Search over strain along [001] under uniaxial stress for a target minimum optical phonon frequency of VPt (Pmma)

Which strain along [001] under uniaxial stress gives VPt (Pmma) a minimum optical phonon frequency of 94.55 cm⁻¹, to within 0.60 cm⁻¹? This is determined by calculations with PET-OMAD-S in UPET 0.3.1. Calculations are limited to 0, +1.5, +3 and +4.5 %.

The first run, at 0 %, gives 96.32 cm⁻¹.

Too high at the extreme setting, so the next run moves inward. At +3 % the result is 88.88 cm⁻¹.

The target lies between the results at 0 % and +3 %, so the next run is at +1.5 %. It gives 94.17 cm⁻¹.

This is within the tolerance, and the search ends after three runs.

Exactly 94.55 cm⁻¹ corresponds to roughly +1.23 %, interpolated between the runs.

The following table gives all runs in the order in which they were carried out.

```
strain (%)  min. optical phonon at Γ (cm⁻¹)
0                                     96.32
3                                     88.88
1.5                                   94.17
```